# Search over pressure for a target volume per atom of Si5Ge (Pmma)

The aim is to find the pressure at which Si5Ge (Pmma) has a volume per atom of 20.596 Å³ to within 0.040 Å³. Each run is an r2SCAN calculation in GPAW. Runs are restricted to 0, 1.5, 3 and 4.5 GPa, with no intermediate settings possible.

We start at 4.5 GPa and obtain 19.733 Å³. The search moves to 3 GPa, because the value is too low and pressure lowers the volume per atom. The result there is 20.006 Å³. The last two runs, joined by a straight line, point to about -0.2 GPa. At 0 GPa, the nearest setting available, the result is 20.622 Å³. With 20.622 Å³ at 0 GPa, the target of 20.596 Å³ is reached in three runs.